## Search over pressure for the lattice parameter a of YRu2Si2 (I4/mmm)

At which pressure does YRu2Si2 (I4/mmm) have a lattice parameter a of 4.14 Å? Tolerance 0.01 Å. Runs use RPBE in GPAW. Settings are limited to 0, 4, 8 and 12 GPa. Other values cannot be run.

First run at 0 GPa: 4.20 Å.

The result is too high. From physics, pressure usually shortens the lattice parameters. So the search goes to 4 GPa. It gives 4.17 Å.

From a straight line through the last two results: about 8.0 GPa. Nearest setting, 8 GPa, gives 4.14 Å.

Close enough to 4.14 Å. Search done after three runs.